For ZrTa2 (I4/mmm), the strain along [001] under uniaxial stress is sought at which the transverse strain equals 0.576 % to within 0.100 %. The runs were made in GPAW with LDA. Runs are possible at -3, -1.5, +1.5 and +3 % and at no other settings.

A first run was made at −3 %, giving 1.092 %.

It is known that a crystal that is stretched in one direction usually shrinks across it. As the current value is too high, −1.5 % is chosen for the next run, and a value of 0.533 % is obtained.

As the target is reached within the tolerance, the search is stopped. Two runs were made in all.

From interpolation between the runs, exactly 0.576 % is estimated to occur at about −1.62 %.